Using GPAW 26.7.0 with revPBE, we go through 8 single layers, one at a time, to find an electron affinity of 3.680 eV within 0.100 eV. We took structures that had already been relaxed with r2SCAN.

The table below lists the band gap for every candidate, taken from earlier calculations.

| candidate | band gap (eV) |
|---|---|
| TiSnS4 | 0.19 |
| ZrSnS4 | 0.42 |
| GeAsSe | 1.95 |
| PbAsSe | 0.83 |
| BiSbSe3 | 0.69 |
| Al3TeSeS | 1.86 |
| SnAsSe | 1.76 |
| Al4GaInTe3Se3 | 1.91 |

Earlier results give us a hint for single layers. Those whose band gap is larger mostly have an electron affinity that is smaller, so we pick candidates with that in mind.

First up is BiSbSe3. Its electron affinity is 4.821 eV.

Too high. We move to SnAsSe, whose band gap is larger at 1.76 eV, and get 3.952 eV.

We need to come down, so we try a larger band gap: GeAsSe at 1.95 eV, which gives 3.616 eV.

With this result within the tolerance, we have found our crystal after three runs in total.